A search over the volume per atom for a desired band gap in ZnSe (zinc blende)

For ZnSe (zinc blende), the volume per atom is to be found at which the band gap equals 1.34 eV within 0.03 eV. To this end, a series of calculations is performed in VASP with revPBE. Runs were possible at 20.631, 21.392, 22.757, 23.212 and 24.122 Å³ only, and the discussion below is confined to these settings.

The search begins at 24.122 Å³, where the result is 1.18 eV.

An extreme setting was chosen for the first run, and the result falls short of the target. Consequently the search is confined to one side of the range. The next run, at 23.212 Å³, returns 1.33 eV.

With 1.33 eV at 23.212 Å³, the target of 1.34 eV is met, and the search ends after two runs.